This entry determines the biaxial strain in the (0001) plane at which the volume per atom of Al2GaInSb4 (P3m1) reaches 29.946 Å³, within 0.070 Å³, using PBEsol calculations in VASP 6.6.1. The data cover the settings -3, -2, -1 and 0 % and no others.

Starting at 0 % yields 30.434 Å³. At this point the value is too high. From physics, stretching a crystal usually gives it more volume, so -1 % comes next, with a result of 29.969 Å³. The search is complete after two runs, since the result lies within the tolerance.